The question was which of 10 crystals that contain tellurium would reach a band gap of 3.19 eV, to within 0.09 eV. To answer it, the band gap was calculated for one candidate after another with HLE17, using VASP. The crystal structures used here had been relaxed beforehand with r2SCAN. The table below gives the mean atomic mass of every candidate, which was known before the search.

```
candidate	structure	mean atomic mass (u)
Ag3BiTe4	C2/m	130
Mg2ZnCd2Te5	R3m	98
ZnCdTe2	P3m1	108
Mg2Cd2HgTe5	R3m	111
BeTe	zinc blende	68
PdPt3Te5Se3	R3	131
Au2GeTe3	Imm2	142
LaLuCu2Te2O2	P4mm	91
Cu2GeTe3	Imm2	97
Zn3BeTe4	P-43m	89
```

The choice was guided by earlier results for crystals that contain tellurium, in which a higher mean atomic mass was mostly found together with a smaller band gap.

The search began with LaLuCu2Te2O2. Its band gap came out as 0.81 eV. Because the result was too low, the search turned to a lower mean atomic mass. BeTe, with a mean atomic mass of 68 u, gave 3.20 eV. This crystal was therefore the one sought, found after two runs.